### Crystals of four elements: screening by minimum direct gap

Goal: which of 10 crystals of four elements has a minimum direct gap of 3.70 eV, within 0.20 eV? Minimum direct gap calculated one candidate at a time, with mBJ in VASP. Crystal structures: relaxed with PBE first. The values here were calculated on those. Mean atomic mass is already known for every candidate. Listed below.

| candidate | mean atomic mass (u) |
|---|---|
| TaNbAg2O6 (P4/m) | 58.6 |
| ZrHfCd2O6 (R3) | 59.1 |
| AlGaSbAs (Pmm2) | 73.3 |
| Si4GeSnO12 (C2) | 27.5 |
| CsRbMg2F6 (P-6m2) | 38.1 |
| Zr2HfTiO8 (Amm2) | 44.7 |
| ZrHfSn2O6 (P4/mmm) | 60.3 |
| GaIn2BiSe6 (R3) | 98.2 |
| Li6AgBiO6 (R-3m) | 32.5 |
| AlGaIn2O6 (P-6m2) | 42.2 |

Earlier results on crystals of four elements: as the mean atomic mass rises, the minimum direct gap mostly falls. A higher mean atomic mass usually means a smaller minimum direct gap. This guides which candidate to try.

Started with GaIn2BiSe6. Got 1.45 eV.

Under target, so lower mean atomic mass next. Candidate AlGaSbAs, mean atomic mass 73.3 u. Result: 0.96 eV.

AlGaSbAs breaks the trend. Cannot rely on mean atomic mass alone. Search goes on. Under target, so lower mean atomic mass next. Candidate TaNbAg2O6, mean atomic mass 58.6 u. Result: 1.54 eV.

This is below the target, so a crystal with a lower mean atomic mass is next: Zr2HfTiO8, with 44.7 u. It gives 3.72 eV.

So this crystal meets the target of 3.70 eV. Search finished after four runs.